Screening crystals that contain zinc by their elastic constant C11

The task is to find, among 15 crystals that contain zinc, a crystal whose elastic constant C11 is 99 GPa, allowing a deviation of 7 GPa. We calculate the candidates one after another with PBEsol in the unnamed code. Earlier calculations have already given the mean nearest-neighbour distance of every candidate. These values are collected in the following table.

```
candidate      structure  mean nearest-neighbour distance (Å)
Zn3Ni         Cu3Au type                                2.600
Zn5Cd2Se7            R3m                                2.464
MnZnF6             Fm-3m                                1.831
Zn2Hg2TeSe2S        P3m1                                2.490
HfZnO3               R-3                                2.030
ZnCd3Te4            P3m1                                2.742
Mg3Zn3Se2S4         P3m1                                2.391
HfZnCu2S4          I-42m                                2.300
Mg2Zn2TeS3          P3m1                                2.419
MgZn4S5            I-4m2                                2.335
Zn3Au         Cu3Au type                                2.742
Zn2SiGeSb4           I-4                                2.603
Zn2HgTe2Se          P3m1                                2.566
ZnGa2SnN4          I-42m                                1.981
Mg3ZnSn2O8          R-3m                                2.006
```

To choose among the candidates, we can draw on earlier results for crystals that contain zinc. In these, crystals with a larger mean nearest-neighbour distance mostly have a lower elastic constant C11.

To begin with, we calculate ZnGa2SnN4 and find an elastic constant C11 of 226 GPa. The result lies above the target. We therefore turn to Zn5Cd2Se7, which has a larger mean nearest-neighbour distance of 2.464 Å, and obtain 90 GPa. A linear estimate from the last two results suggests a mean nearest-neighbour distance of roughly 2.432 Å. Among those left, Mg2Zn2TeS3 is the nearest, at 2.419 Å. Its result is 84 GPa. This is a step in the wrong direction, although the rule of thumb suggested otherwise. The mean nearest-neighbour distance is clearly not all that counts, as the case of Mg2Zn2TeS3 shows. Since the value is too low, the next candidate should have a smaller mean nearest-neighbour distance. We take MgZn4S5 (2.335 Å) and find 124 GPa. A straight line through the last two results places the target at a mean nearest-neighbour distance of about 2.388 Å. Of the remaining candidates, Mg3Zn3Se2S4 comes nearest, with 2.391 Å, and it gives 95 GPa. Its value matches the target of 99 GPa within the tolerance, so this crystal is the one we sought.